# Searching crystals of space group C2 for a chosen band gap

The goal here is to find, among 16 crystals of space group C2, a crystal with a band gap of 1.6 eV, within 0.2 eV. Each candidate is calculated separately with LAK in VASP. The structures used here come from an earlier relaxation with r2SCAN, not with the method of the present calculations.

The following table shows the known mean atomic mass of each candidate.

```
candidate      mean atomic mass (u)
Ge2Se3S                       69.04
CaMgHN                        19.85
Mg2Cd3HgTe6                  112.67
Si3GeO8                       23.74
Ge4PbO9                       45.84
TiGe2O6                       32.12
ZrHfTi2Si6Ge2                 56.60
Ti2WSi5Ge                     54.74
Ti2SiGe3                      56.95
Pd5Pt3W4                     154.39
AuSnAs                       130.20
Sc3Ga2InN6                    39.43
Cd6TeS5                       80.20
ZrHfTi2Si4Ge4                 64.03
TaNbAl2O8                     37.98
ZrHfN2                        74.43
```

For crystals of space group C2, a higher mean atomic mass has mostly gone together with a smaller band gap in earlier results, and this helps us decide which candidate to try.

We begin with Si3GeO8. Its band gap comes out as 5.5 eV. That is too high. Moving to a higher mean atomic mass, we take Cd6TeS5, whose mean atomic mass is 80.20 u. Its result is 1.6 eV. This result meets the tolerance, so this crystal is the one we wanted.